The question addressed here is which biaxial strain in the (001) plane gives ZnBeTeS (Cm) an in-plane stress of 1.501 GPa, to within 0.100 GPa. Runs are carried out with MACE-MPA-0 in MACE. It should be borne in mind that the workflow permits runs at -1.6, -0.8, +0.8 and +1.6 % alone.

A first calculation at -0.8 % returns -0.743 GPa. The value so far is too low. Since more stretching needs more tensile stress, the next setting lies on the side this indicates, and +0.8 % gives 0.731 GPa. Fitting a straight line to the last two results puts the target at roughly +1.64 %. The closest setting that can be used is +1.6 %, and it gives 1.443 GPa. The target is reached to within tolerance, and the search ends.